Here the question is which of 9 crystals of three elements reaches an effective electron mass of 0.170 mₑ, within 0.010 mₑ. The candidates are calculated with PBE in VASP, one at a time. Before these calculations, the structures had been relaxed with another method, PBE+D3(BJ).

For each candidate, the minimum direct gap is known from earlier calculations:

```
candidate  structure  minimum direct gap (eV)
Sn3Se5S         P3m1                      0.8
ZnCdCl4         C2/m                      3.8
ZnCdCl4         P2/m                      3.7
MgCdCl4         C2/m                      4.1
GaInSe2         C2/m                      0.8
Ga4SeS3         P3m1                      1.3
Mo4Se7S         P3m1                      1.0
CdHgCl4         C2/m                      2.6
ZnPbSe2          R3m                      0.8
```

For crystals of three elements, a larger minimum direct gap has mostly gone together with a larger effective electron mass in earlier results. We use this to decide which candidate to try.

The first candidate is ZnCdCl4 (P2/m), with an effective electron mass of 0.374 mₑ. This is above the target. A smaller minimum direct gap should help. Ga4SeS3 has a minimum direct gap of 1.3 eV, and its result is 0.175 mₑ. That is close enough to 0.170 mₑ, and the search ends with this crystal.